The aim is to find the strain along [100] under uniaxial stress at which TiTa (Cmmm) has a Fermi velocity of 3.593 ×10⁵ m/s within 0.007 ×10⁵ m/s, using PBE calculations in SIESTA. Before the property calculations, each structure was relaxed with PBEsol. Runs are available only at -1.5, 0, +1.5 and +3 %.

Run 1 at 0 %: 3.632 ×10⁵ m/s. Since the result lies above the target and the direction of change is not yet known, a second run follows at +1.5 %: 3.606 ×10⁵ m/s. Moving on in the same direction to +3 % gives 3.573 ×10⁵ m/s. The target of 3.593 ×10⁵ m/s lies between the results for the neighbouring settings +1.5 % and +3 %, but neither is within the tolerance. The closest is +1.5 %, with 3.606 ×10⁵ m/s. A straight line between the two results reaches the target at about +2.1 %.

For reference, the runs are listed below in the order performed.

\begin{tabular}{lr}
\hline
strain (\%) & mean Fermi velocity (×10⁵ m/s) \\
\hline
0 & 3.632 \\
1.5 & 3.606 \\
3 & 3.573 \\
\hline
\end{tabular}